## Selecting from crystals that contain nitrogen by band gap

Target: a band gap of 2.247 eV, within 0.090 eV. Candidates: 10 crystals that contain nitrogen. Method: WC in SIESTA, one candidate per run. Structural relaxation was done separately, with PBE.

For each candidate, the known mean atomic mass is given below.

```
candidate,structure,mean atomic mass (u)
TiMo5N6,P-3m1,50.97
Ga6P5N,P31m,48.93
NbRuCN,P3m1,55.00
CrSbN,P4/nmm,62.59
AlGaPN,Pmm2,35.42
AlGa2N3,P3m1,34.74
Ga3AlN4,Cm,36.52
Al2GaPN2,P2_1,30.45
NbCrN,P4/nmm,52.97
AlIn3N4,C2/m,53.43
```

Earlier results for crystals that contain nitrogen show that a higher mean atomic mass mostly goes with a smaller band gap. This guides the choice.

First, Ga6P5N: the band gap is 0.498 eV. Below the target, the search moves to a lower mean atomic mass and takes Al2GaPN2 (30.45 u). This gives 2.594 eV. By a straight line through the last two points, the target lies near a mean atomic mass of 33.51 u. We take AlGa2N3, with 34.74 u, and obtain 2.192 eV. The tolerance is met. The search is complete after three runs.